The search looks among 11 crystals of two elements for one with an elastic constant C33 of 99.3 GPa ± 20.0 GPa. Candidates are calculated one by one with MACE-MPA-0+D3(BJ) in MACE 0.3.16. Values of formation energy from earlier calculations are available for all candidates and are shown in the following table.

| candidate | structure | formation energy (eV/atom) |
|---|---|---|
| InSb | wurtzite | -0.04 |
| Bi3Sb5 | R3m | 0.00 |
| HfSe2 | CdI2 type | -1.38 |
| AlO | I4/mmm | -2.53 |
| Lu2O3 | R-3c | -3.92 |
| TiO2 | rutile | -3.22 |
| SiO2 | P3_221 | -3.00 |
| NbN | I4_1md | -1.11 |
| HfO2 | P4_2/nmc | -3.77 |
| InO | I4/mmm | -1.45 |
| SnSe2 | CdI2 type | -0.42 |

Earlier results for crystals of two elements show that those with a higher formation energy mostly have a lower elastic constant C33. This guides the choice of candidates. For NbN, the first candidate, the elastic constant C33 comes out at 644.3 GPa. That is too high, so a crystal with a higher formation energy comes next: Bi3Sb5, with a formation energy of 0.00 eV/atom. It gives 28.7 GPa. Linear estimate from the last two results: a formation energy of about -0.13 eV/atom. Nearest remaining candidate: InSb (-0.04 eV/atom). Result: 81.8 GPa. The search therefore ends: this is the crystal sought.